The pressure at which the volume per atom of CdCu4HgSn2Te8 (Amm2) reaches 27.603 Å³, within 0.200 Å³, is sought. It is determined by calculations with PET-OMAD-S in UPET 0.3.1. The available settings are restricted to 0, 2, 4 and 8 GPa.

Starting at 0 GPa, the calculation yields 29.620 Å³. A value that is too high has been obtained up to this point. Given that pressure lowers the volume per atom, the next run is made at 4 GPa. The result is 27.645 Å³. The result agrees with the target, 27.603 Å³, to within the tolerance. The search is therefore stopped.